Among 12 crystals that contain gallium, one with a density of 7.978 g/cm³, within 0.100 g/cm³, was sought. Candidates were calculated one after another with PBE, using CP2K. The candidates are listed below with their known mean atomic mass.

| candidate | mean atomic mass (u) |
|---|---|
| GaInCu2S4 (I-4) | 55.0 |
| ScGaInN3 (Pm) | 45.3 |
| Al2Ga3As3N2 (R3m) | 51.6 |
| LuAlGaInO6 (Cm) | 48.2 |
| TiGa3 (I4/mmm) | 64.3 |
| Al2Ga5InP8 (Cm) | 47.8 |
| ZnGa2S4 (I-4) | 47.6 |
| Sr3GaPO7 (P6_3mc) | 39.6 |
| GaAlP2 (Pmn2_1) | 39.7 |
| Ga5InAs5P (P3m1) | 72.4 |
| GaIn5As3P3 (P31m) | 80.1 |
| Ga2Pb (cubic Laves) | 115.5 |

In earlier results for crystals that contain gallium, those with a higher mean atomic mass tended to have a higher density. Candidates were chosen with this in mind.

The search began with Al2Ga5InP8, which gave 3.663 g/cm³. The value lay below the target, so Ga2Pb, with a higher mean atomic mass (115.5 u), followed. It gave 8.046 g/cm³. This was the crystal sought, and the search ended after two runs.